This section seeks, among 10 crystals with the rock-salt structure, one whose elastic constant C11 is 421 GPa within 20 GPa. Each candidate is calculated in turn with r2SCAN in VASP 6.6.1. For each candidate, the volume per atom is already known from earlier calculations and is given in the following table.

| candidate | volume per atom (Å³) |
|---|---|
| CsI | 59.15 |
| LaTe | 34.19 |
| ScN | 11.47 |
| VSi | 14.45 |
| SiGe | 17.60 |
| RbCl | 36.12 |
| PaN | 15.12 |
| SnBi | 31.47 |
| AlN | 8.20 |
| CaO | 13.88 |

The choice of the next candidate draws on earlier results for crystals with the rock-salt structure: there, a larger volume per atom mostly accompanies a lower elastic constant C11.

With CaO as the first candidate, the result is 235 GPa.

The result is too low, so the next candidate should have a smaller volume per atom: AlN, at 8.20 Å³, which gives 477 GPa.

The last two results, joined by a straight line, point to a volume per atom of about 9.51 Å³. With 11.47 Å³, ScN comes closest of the remaining candidates. Its result is 417 GPa.

The tolerance is satisfied, which identifies this crystal as the one the search was looking for.